**Picking out a crystal of wanted density from crystals that contain germanium**

We search 12 crystals that contain germanium for one with a density of 13.79 g/cm³, within 0.30 g/cm³, computing candidates one by one with HSE06 in the unnamed code.

Each candidate's mean atomic mass is known beforehand and given below.

| candidate | structure | mean atomic mass (u) |
|---|---|---|
| WSiGe | I4mm | 95 |
| ZrNiGe | half-Heusler | 74 |
| Mg2GeSnO6 | R3 | 34 |
| TaWGe | P4/nmm | 146 |
| Cr3Ge | P6_3/mmc | 57 |
| NiIrGe | P4/nmm | 108 |
| ZnCu2GeTe4 | I-42m | 97 |
| TaNiGe | P6_3mc | 104 |
| Ru3Ge | P6_3/mmc | 94 |
| BaSrGe2O6 | Fm-3m | 47 |
| SrPd2Ge2 | I4/mmm | 89 |
| Pd3Ge | I4/mcm | 98 |

Guiding the search is a trend seen earlier in crystals that contain germanium, whose members with a higher mean atomic mass mostly show a higher density.

For WSiGe, the first candidate, the result is 11.14 g/cm³.

The value lies below the target. Next is NiIrGe, whose mean atomic mass of 108 u is higher, and it gives 13.77 g/cm³.

Here the search ends, since this is the crystal that was looked for.